I searched for the biaxial strain in the (001) plane at which the band gap of BeTe (zinc blende) is 2.51 eV, give or take 0.01 eV, using G0W0@PBE in VASP 6.6.1. These calculations start from structures that had already been relaxed with PBEsol. The setup allows runs at 0, +0.75, +1.5 and +2.25 %, but not at any other setting.

First I tried +0.75 % and got 2.66 eV. Since the value was too high and a single run gives no direction, I tried 0 % next and got 2.75 eV.

Drawing a straight line through the last two results puts the target near +2.00 %, so I went to the closest setting, +2.25 %, and got 2.50 eV. This lands close enough to the target of 2.51 eV, and the search ended after three runs.